# Which of the crystals that contain sodium has the density we want

The question is which of 13 crystals that contain sodium has a density of 2.00 g/cm³, within 0.20 g/cm³. I calculated the density for one candidate at a time, with PBE in VASP 6.6.1.

This table lists the known mean atomic mass of every candidate.

```
candidate,structure,mean atomic mass (u)
NaLaMnMoO6,P2_1,40.88
NaAu,P6/mmm,109.98
NaScSe2,P4/nmm,56.47
Na3SF,R-3c,24.01
NaLi5,P6/mmm,9.62
NaSnBr3,cubic perovskite,76.28
NaLiS2,R-3m,23.51
Rb2NaPt,I4/mmm,97.25
NaV,R-3m,36.97
Na2Zr,antifluorite,45.73
Na4Au,P-6m2,57.79
Na4AgS3,P1,37.00
NaZr2,cubic Laves,68.48
```

For crystals that contain sodium, earlier results link the two properties. Those with a higher mean atomic mass mostly have a higher density. I picked candidates on that basis.

The first candidate is Na4Au. Its density comes out as 2.45 g/cm³. Too high, so I picked Na2Zr, whose mean atomic mass is lower at 45.73 u. Its result is 2.12 g/cm³. That settles it, after two runs in total.